The goal is a density of states near the Fermi level of 1.492 states/eV per atom for Ti2Ga (P6_3/mmc), within 0.030 states/eV per atom. We vary the thickness of a film with (10-10) faces and calculate each setting with PBEsol in the unnamed plane-wave code. Only 3.9, 7.8, 11.6 and 15.5 Å are available as settings for the runs.

At 7.8 Å, the first calculation yields 1.607 states/eV per atom. This is too high, and one run does not show which way to go, so we try 11.6 Å next. It gives 1.483 states/eV per atom. This lies within the tolerance, so the search stops here after two runs.